The task is to find the biaxial strain in the (001) plane at which Al5CuWMo (P4/mmm) has an in-plane stress of 2.1 GPa, within 0.3 GPa. Each trial is a SevenNet-0 calculation in SevenNet. We are restricted to the settings -1.6, -0.8, +0.8 and +1.6 %, since runs are possible at these and at no others.

The opening run is made at -0.8 %, and it returns -1.4 GPa. Our value is too low at this stage. Since more stretching needs more tensile stress, the next setting to try is +1.6 %, and it gives 2.2 GPa. This is within the tolerance, so the search stops here.